**Identifying which of the crystals of space group P-4m2 meets a set Debye temperature**

Among 10 crystals of space group P-4m2, a crystal with a Debye temperature of 1305.17 K, within 10.00 K, was sought. Candidates were calculated one after another using PBEsol in Quantum ESPRESSO. For each candidate, the mean atomic mass was known beforehand:

```
candidate  mean atomic mass (u)
YInN2                        58
SiGeSn2                      85
ZnCd2HgS4                    77
Cd3HgS4                      83
ScGaN2                       36
YAlN2                        36
Mg2TeSe                      64
B2PN                         17
Cd2TeSe                     108
YGaN2                        47
```

Among crystals of space group P-4m2, a higher mean atomic mass had mostly gone with a lower Debye temperature in earlier results, and the choice was guided by this. The search began with ScGaN2, whose Debye temperature came out as 477.05 K. To bring the value up toward the target, B2PN was taken next for its lower mean atomic mass of 17 u. The result was 1302.92 K. With a result within the tolerance around the target of 1305.17 K, this crystal was taken as the match after two runs.